### Searching among crystals of space group Imm2 for a crystal with a chosen transverse speed of sound

The aim is to find which of 12 crystals of space group Imm2 has a transverse speed of sound of 1.67 km/s, within 0.09 km/s, calculating one candidate at a time with PBEsol in the unnamed plane-wave code. Below, each candidate is listed with its known mean atomic mass.

| candidate | mean atomic mass (u) |
|---|---|
| In3AsP2 | 80 |
| In5As4P | 90 |
| Mg2Zn2CdSe5 | 69 |
| In5AsP3N | 76 |
| MgZn4S4O | 43 |
| Ti2VMoN2 | 45 |
| TaVN2 | 65 |
| Mg2Zn2CdS5 | 45 |
| Be4CdSe4S | 50 |
| Mg2Zn2CdTe5 | 93 |
| Cd3TeSeS | 96 |
| CsRb5O6 | 55 |

Guiding the choice is a rule from earlier results for crystals of space group Imm2: as mean atomic mass rises, transverse speed of sound mostly falls.

For the first candidate, In3AsP2, the transverse speed of sound comes out at 2.45 km/s. Since the result is above the target, Cd3TeSeS is chosen next for its higher mean atomic mass of 96 u. Its result is 1.66 km/s. Being within the tolerance, this crystal concludes the search.